This part of the data set looks for a crystal among 8 crystals of space group F-43m whose minimum direct gap is 3.98 eV, to within 0.10 eV. Candidates are calculated one after the other with AM05 in Quantum ESPRESSO 7.5.

Values of the mean nearest-neighbour distance for all candidates, taken from earlier calculations, appear in the following table.

```
candidate  mean nearest-neighbour distance (Å)
TiSnO4                                    1.82
HfSi5N8                                   1.86
LiYRhSb                                   2.84
TiCO4                                     1.45
ZrTiO4                                    1.83
Si5GeN8                                   1.84
LiScRhSb                                  2.75
TiGeO4                                    1.75
```

The choice of candidates followed a trend seen in earlier results for crystals of space group F-43m, where a larger mean nearest-neighbour distance mostly comes with a smaller minimum direct gap.

The first candidate is LiScRhSb, which gives 1.29 eV. To bring the value up, the search turns to TiGeO4, which has a smaller mean nearest-neighbour distance of 1.75 Å. Its result is 4.46 eV. A linear estimate from the last two results suggests a mean nearest-neighbour distance of about 1.90 Å. Among the crystals not yet calculated, HfSi5N8 is the closest, at 1.86 Å, and its result is 3.36 eV. The last two results, joined by a straight line, point to a mean nearest-neighbour distance of about 1.80 Å. Since TiSnO4 comes nearest among those left, with 1.82 Å, it is calculated next and gives 3.90 eV. This crystal is therefore the one the search was looking for, found after four runs.